Which of 12 crystals of space group Cm has a volume per atom of 30.380 Å³, within 0.500 Å³? Candidates are calculated one after another with PET-OMat-S+D3(BJ), run in UPET 0.3.1. For guidance, the already known mean atomic mass of every candidate is tabulated below.

```json
[
  {"candidate": "Sc2Al2GaSb5", "mean atomic mass (u)": 82.2},
  {"candidate": "Zr3SnO8", "mean atomic mass (u)": 43.4},
  {"candidate": "GaIn3S4", "mean atomic mass (u)": 67.8},
  {"candidate": "Bi3Sb3Te5Se4", "mean atomic mass (u)": 129.7},
  {"candidate": "Al4In8SbAsP10", "mean atomic mass (u)": 63.9},
  {"candidate": "Cd5PbTeSe5", "mean atomic mass (u)": 107.6},
  {"candidate": "Mo2TeS3", "mean atomic mass (u)": 69.3},
  {"candidate": "Ga4Te2SeS", "mean atomic mass (u)": 80.6},
  {"candidate": "Al3SbAsP", "mean atomic mass (u)": 51.4},
  {"candidate": "AlGa5Sb6", "mean atomic mass (u)": 92.2},
  {"candidate": "Al5As4P", "mean atomic mass (u)": 46.6},
  {"candidate": "AlGaInSb3", "mean atomic mass (u)": 96.1}
]
```

Earlier results for crystals of space group Cm show that those with a higher mean atomic mass mostly have a larger volume per atom. This was used to guide the choice.

For Al4In8SbAsP10, taken first, the volume per atom is 24.462 Å³. The result is too low, so a crystal with a higher mean atomic mass is taken next: AlGa5Sb6, with 92.2 u. It gives 28.849 Å³. The last two results, joined by a straight line, point to a mean atomic mass of about 102.1 u. Nearest among those left is Cd5PbTeSe5 (107.6 u), which gives 30.468 Å³. The search is complete after three runs: Cd5PbTeSe5 gives 30.468 Å³.